**Mean nearest-neighbour distance of HfTeS (single layer) as a function of share of Te replaced by Se**

At which share of Te replaced by Se does HfTeS (single layer) attain a mean nearest-neighbour distance of 2.6244 Å, within a tolerance of 0.0030 Å? Calculations with CHGNet 0.3.0 in the chgnet package are used to answer this. The set of admissible settings is restricted to 0, 33.3, 66.7 and 100 %.

The first run, at 66.7 %, gives 2.5930 Å.
The value falls short of the target, but one run alone does not indicate the direction of change. A second calculation at 33.3 % gives 2.6236 Å.
The result matches the target within the tolerance, and the workflow stops after two runs.